Sought here is the share of Zr replaced by Hf at which ZrN (rock salt) attains a mean nearest-neighbour distance of 2.255 Å, within 0.001 Å, as calculated with PET-OMAD-S in UPET 0.3.1. For this search, the permitted settings are 0, 25, 50, 75 and 100 % and no others.

The search begins at 50 %, which gives 2.261 Å. This is above the target, and one run does not show which way to go, so a second run is made at 75 %. It gives 2.255 Å. Since the result falls within the tolerance of the target, the search ends.